At what shear strain between [110] and [001] does the maximum zone-centre vibration frequency of MnIr (P4/mmm) reach 262 cm⁻¹, within 1 cm⁻¹? We answer this with PET-OMat-S calculations in UPET 0.3.1. Keep the available settings in mind. They are 0, +1.8, +3.6 and +5.4 %, and nothing in between.

At 0 %, the first run gives 250 cm⁻¹. The first run sat at one end of the settings, and the value was too low. There is nowhere to go but the other way. So the next run uses +1.8 %, which gives 251 cm⁻¹.

That step went the right way, but not far enough. The next run is at +5.4 %, further on. It gives 262 cm⁻¹. That falls within the tolerance. We are done after three runs.